Identifying a crystal with a specified band gap among crystals of three elements

Among 10 crystals of three elements, we searched for one with a band gap of 3.934 eV to within 0.100 eV. Each candidate was calculated in turn with HSE06 as implemented in the unnamed code. The crystal structures had been relaxed beforehand with a different method, PBE.

The table below gives the known mean atomic mass for each candidate.

| candidate | structure | mean atomic mass (u) |
|---|---|---|
| TiSn3O8 | Immm | 44 |
| Al2SbAs | P3m1 | 63 |
| Ge3Sn3N8 | Cc | 49 |
| Hf4AlN3 | P6_3/mmc | 98 |
| Nb4VN5 | I4/mmm | 49 |
| VBiO3 | R3m | 62 |
| Ca4As2O | I4/mmm | 47 |
| Eu3CdO4 | Pm-3m | 79 |
| CdRh2O4 | spinel | 55 |
| TiSnO4 | I-4m2 | 38 |

Earlier results for crystals of three elements show that those with a higher mean atomic mass mostly have a smaller band gap. This trend guides the choice of candidates. The first calculation, for Ge3Sn3N8, gave 2.229 eV. Since the value was below the target, we chose a crystal with a lower mean atomic mass. The choice was TiSn3O8, at 44 u, which gave 3.389 eV. A straight line through the last two results puts the target at a mean atomic mass of about 42 u. Of the remaining candidates, TiSnO4 comes nearest, at 38 u, and it gave 3.884 eV. It is therefore the crystal that was looked for. The search required three runs.